## Thickness of a film with (100) faces as a means of setting the electron affinity of CsScF4 (I-4m2)

Using VASP with PBEsol, we determine the thickness of a film with (100) faces at which the electron affinity of CsScF4 (I-4m2) comes to 1.674 eV, allowing a tolerance of 0.005 eV. Runs are limited to 4.1, 8.1, 12.2 and 16.2 Å, and no intermediate settings are available.

A first calculation is made at 12.2 Å and gives 2.315 eV. As the result is too high and the direction of change is not yet known, a second calculation follows at 8.1 Å. It yields 1.689 eV. The change was in the right direction but too small, so we move further to 4.1 Å and obtain 1.676 eV. The target value is thus reached within the tolerance, and the search ends at this point.